The question here is which biaxial strain in the (0001) plane sets the mean nearest-neighbour distance of VGaC2 (P3m1) to 1.9118 Å, within 0.0005 Å, and we answer it with PBEsol calculations in VASP 6.6.1. Calculations are possible at -1, 0, +1 and +2 % and at no intermediate or further settings.

We start at 0 % and obtain 1.9144 Å. The value so far is too high. Since stretching a crystal usually moves its atoms apart, the next run moves to -1 %, which gives 1.9115 Å. With this value inside the tolerance, no further run is needed. An interpolation between the runs places exactly 1.9118 Å at about -0.90 %.